This section traces a search for the share of Te replaced by S at which the lattice parameter a of Sb2Te3 (single layer) equals 4.11 Å, within 0.03 Å, based on LDA calculations performed in VASP. No settings other than 0, 33.3, 66.7, 83.3 and 100 % were considered in the runs.

The first run, at 83.3 %, gives 3.86 Å. The value lies below the target. Since one run alone cannot show the direction, we try 33.3 % next and obtain 4.06 Å. The direction was correct, though the step was not large enough. At 0 %, further on, the value is 4.19 Å. Between the adjacent settings 0 % and 33.3 %, the results enclose the target of 4.11 Å, but each lies outside the tolerance, so no setting qualifies. The closest result, 4.06 Å, comes from 33.3 %. A linear estimate puts the crossing at about 20 %.